At which biaxial strain in the (100) plane does the density of FeCo3 (P4/mmm) reach 8.47 g/cm³, within 0.02 g/cm³? PET-OMat-S calculations in UPET answer this. You can run the calculation at -1, 0, +1 and +2 %, but at no other setting.

The run at 0 % comes first and returns 8.70 g/cm³. The current result is too high. Because stretching a crystal usually lowers its density, the step goes to +2 %. It gives 8.48 g/cm³. The result is close enough to 8.47 g/cm³, and the search ends here.